## Finding a crystal with a wanted extinction coefficient at 193 nm among crystals of three elements

Which of 13 crystals of three elements has an extinction coefficient at 193 nm of 2.320, within 0.050? To find out, I calculated the extinction coefficient at 193 nm of the candidates one at a time with rev-vdW-DF2 in VASP 6.6.1. For each candidate, the band gap has been calculated previously and is given in the following table.

| candidate | structure | band gap (eV) |
|---|---|---|
| Hg4Se3S | Pm | 0.69 |
| Sc2Ge2O5 | P-3m1 | 1.01 |
| SiPb5O8 | P-1 | 2.01 |
| ScNbF8 | Amm2 | 4.10 |
| Ga2PN | Amm2 | 0.00 |
| SiSbS3 | R-3 | 0.84 |
| GePb5O8 | P-1 | 2.10 |
| SnPb5O8 | P-1 | 2.34 |
| HgGeSe | P3m1 | 0.00 |
| LaFeO3 | P4mm | 0.66 |
| Hg4Se3S | Cc | 0.81 |
| Zr2PtS6 | P-31m | 1.13 |
| Ta3NbAl12 | Im-3m | 0.00 |

The search was guided by a trend seen in earlier results for crystals of three elements, namely that a larger band gap mostly comes with a lower extinction coefficient at 193 nm. The search began with GePb5O8, which gave 1.461. To bring the value up, the next crystal needed a smaller band gap. I took Ga2PN, with 0.00 eV, and the result was 2.344. The search can stop here, as this crystal matches the target value, 2.320.